# Locating a crystal with a chosen maximum zone-centre phonon frequency without LO shift among crystals of space group Pnma

We look for a crystal among 11 crystals of space group Pnma whose maximum zone-centre phonon frequency without LO shift is 831.6 cm⁻¹, to within 30.0 cm⁻¹. Each candidate is calculated separately with PBEsol, using VASP.

Earlier calculations already give the volume per atom for every candidate. These values are collected in the following table.

| candidate | volume per atom (Å³) |
|---|---|
| HfRuSi | 15.483 |
| SrHfO3 | 13.417 |
| TiPtSi | 14.541 |
| Ag2HIO | 20.091 |
| NbPtSi | 14.967 |
| TlAgS | 22.959 |
| Sr2Pb | 37.611 |
| HfWSi | 16.204 |
| Sr2Sn | 36.620 |
| Sr2Ge | 32.539 |
| Sr2Si | 32.083 |

Among crystals of space group Pnma, a larger volume per atom mostly goes with a lower maximum zone-centre phonon frequency without LO shift, as earlier results show. We use this to choose which candidate to calculate.

The first candidate is Sr2Si. Its maximum zone-centre phonon frequency without LO shift comes out as 230.6 cm⁻¹. That is too low, so a crystal with a smaller volume per atom is next: TlAgS, with a volume per atom of 22.959 Å³. It gives 276.9 cm⁻¹. The result is below the target. We therefore choose a candidate with a smaller volume per atom, namely HfWSi (16.204 Å³), and obtain 420.6 cm⁻¹. We are below the target and go to a smaller volume per atom: the calculation for SrHfO3, with a volume per atom of 13.417 Å³, yields 811.4 cm⁻¹. The search is complete: this is the crystal we were after, found after four runs.